Search over pressure for a target band gap of Cd3HgTe4 (P-43m)

The question addressed is at which pressure the band gap of Cd3HgTe4 (P-43m) reaches 0.513 eV, within 0.020 eV. This is answered by PBEsol calculations in CP2K. Only the settings 0, 2, 4 and 8 GPa are available for the runs.

A first run was made at 0 GPa, giving 0.157 eV. The first run was made at an end of the available range, and the value obtained was too low. Only settings on one side therefore remain, and 2 GPa is used next. A value of 0.271 eV is obtained. A linear estimate from the last two runs places the target near 6.2 GPa. The closest available setting is 8 GPa, where 0.526 eV was obtained. The result lies within the tolerance of the target, and no further runs are made. In total, three runs were required.